### Target effective electron mass for ThSe3 (P2_1/m) through adjustment of the share of Se replaced by S

We want to find the share of Se replaced by S at which ThSe3 (P2_1/m) has an effective electron mass of 0.520 mₑ, give or take 0.010 mₑ. The runs use rVV10 in the unnamed code. Only the settings 0, 33.3, 50 and 100 % can be computed, and the search is restricted to these values.

A first run at 33.3 % yields 0.402 mₑ. Since the result is too low and the direction is not yet known, a second run follows at 50 %, giving 0.522 mₑ. The result lies within the tolerance, which completes the search after two runs. For reference, interpolating between runs gives about 49.7 % as the setting for exactly 0.520 mₑ.